At which pressure does the volume per atom of SiSn (wurtzite) come to 25.49 Å³, within 0.07 Å³? The question was answered with LDA calculations carried out in CP2K. Runs are available at 0, 1, 2 and 4 GPa and at no other settings, which means the setting in question can only be one of these.

At 0 GPa, the first value obtained is 25.86 Å³. It is known that pressure lowers the volume per atom. With the current value too high, this pointed the search toward 1 GPa, and the run there gave 25.48 Å³. This lies within the tolerance, so the search ends here after two runs.